At what biaxial strain in the (001) plane does the minimum direct gap of In4TeSeS2 (Pm) reach 1.81 eV, within 0.01 eV? Calculations with HSE06@PBE in GPAW 26.7.0 are used to answer this. The crystal structures were relaxed beforehand with PBEsol. Calculations are available only at -2.25, -1.5, -0.75 and 0 %.

At 0 %, the first run yields 1.75 eV. With the extreme setting already giving too low a value, only settings in one direction are left to test. Next is −0.75 %, with a result of 1.78 eV. The last two runs, joined by a straight line, point to about −1.50 %. At −1.5 %, the nearest available setting, the result is 1.81 eV. With this result inside the tolerance, the search is complete after three runs.

Below, the runs described in this section are listed in the order of execution.

| strain (%) | minimum direct gap (eV) |
|---|---|
| 0 | 1.75 |
| −0.75 | 1.78 |
| −1.5 | 1.81 |